### Pressure and the lattice parameter c of Ga2PN (P-4m2)

This search determines the pressure that brings the lattice parameter c of Ga2PN (P-4m2) to 4.9585 Å (tolerance 0.0060 Å). Each run is a PBE calculation in VASP. Runs are available only at 0, 2, 4 and 8 GPa.

At 2 GPa, the starting point, the result is 4.9872 Å. The last result is too high. Given that pressure usually shortens the lattice parameters, the search continues with 4 GPa. The result there is 4.9574 Å.

The value falls inside the tolerance, and the search ends here. The exact target of 4.9585 Å would lie near 3.93 GPa, judging by interpolation between runs.